Which of 12 crystals that contain boron has a maximum zone-centre phonon frequency without LO shift of 506.58 cm⁻¹, within 20.00 cm⁻¹? We calculate the maximum zone-centre phonon frequency without LO shift with PBEsol in VASP, one candidate at a time.

For each candidate, the mean nearest-neighbour distance is already known from previous calculations. The table collects these values.

<table>
<tr><th>candidate</th><th>mean nearest-neighbour distance (Å)</th></tr>
<tr><td>TaNbB2 (Amm2)</td><td>2.1357</td></tr>
<tr><td>AlB4Sb4N (R3m)</td><td>2.0892</td></tr>
<tr><td>Sc2InBN4 (P2/m)</td><td>1.7581</td></tr>
<tr><td>In2BSbAs2 (Imm2)</td><td>2.3064</td></tr>
<tr><td>InB3Sb4 (P-43m)</td><td>2.3877</td></tr>
<tr><td>AlB2Sb2P (I-4m2)</td><td>2.2309</td></tr>
<tr><td>InBN2 (P-6m2)</td><td>1.9431</td></tr>
<tr><td>B3SbAsP (Cm)</td><td>2.0235</td></tr>
<tr><td>InB3P4 (P-4m2)</td><td>2.0528</td></tr>
<tr><td>Al3BSb2As2 (Amm2)</td><td>2.3682</td></tr>
<tr><td>FeB2 (Pnma)</td><td>1.8291</td></tr>
<tr><td>BPC2 (Pmm2)</td><td>1.7017</td></tr>
</table>

The choice of the next candidate follows a trend seen in earlier results for crystals that contain boron: a larger mean nearest-neighbour distance mostly comes with a lower maximum zone-centre phonon frequency without LO shift.

The search starts with B3SbAsP. Its maximum zone-centre phonon frequency without LO shift is 762.53 cm⁻¹.

This result is too high, so we turn to a crystal with a larger mean nearest-neighbour distance: AlB2Sb2P, whose mean nearest-neighbour distance is 2.2309 Å. It gives 596.86 cm⁻¹.

A linear estimate from the last two results places the target near a mean nearest-neighbour distance of 2.3439 Å. We take Al3BSb2As2, the closest of those left at 2.3682 Å, and obtain 500.52 cm⁻¹.

Here the result agrees with the target of 506.58 cm⁻¹, which identifies this crystal as the one sought.